# Finding the biaxial strain in the (0001) plane that gives GaInP2 (R3m) a chosen maximum zone-centre phonon frequency without LO shift

We ask at which biaxial strain in the (0001) plane the maximum zone-centre phonon frequency without LO shift of GaInP2 (R3m) reaches 335.4 cm⁻¹ within 0.5 cm⁻¹, and answer this with MACE-MPA-0 calculations in MACE 0.3.16. We compute this quantity only at -1.5, 0, +1.5 and +3 %.

The first run, at 0 %, gives 341.3 cm⁻¹. This is too high, and a single run does not show which way to go, so we add a second run at -1.5 %, which gives 345.0 cm⁻¹. Drawing a straight line through the two latest results places the target at about +2.4 %. At the nearest setting, +3 %, we find 335.2 cm⁻¹. The result meets the tolerance, and no further runs are needed.